Using SIESTA at the PBEsol level, we search for the share of Ti replaced by Cr at which the net spin moment per atom of Ti2CuS4 (spinel) equals 0.19 μB within 0.03 μB. The available runs are restricted to settings of 25, 50, 75 and 100 %.

The search starts at 75 % and returns 0.57 μB. The first value is above the target, and a single point cannot show the trend. A run at 50 % therefore follows, giving 0.41 μB.

From a linear estimate through the last two points, the target is expected near 16 %. We therefore run at 25 %, the closest available setting, and obtain 0.19 μB. The result agrees with the target of 0.19 μB within the tolerance, which concludes the search.